This entry tracks a search over share of Co replaced by Ir for AlCo (CsCl type). The target is a lattice parameter a of 2.82 Å within 0.01 Å, and each run uses PBEsol in VASP. We can run at 0, 33.3, 66.7 and 100 %, with nothing in between.

At 33.3 %, the first calculation returns 2.89 Å. Above target so far. To find out which way to go, the next run is at 100 % and gives 2.99 Å.

The last step moved away from the target, so the search turns to 0 % on the opposite side, with 2.82 Å. The result at 0 %, 2.82 Å, lies within the tolerance, so the search stops here after three runs.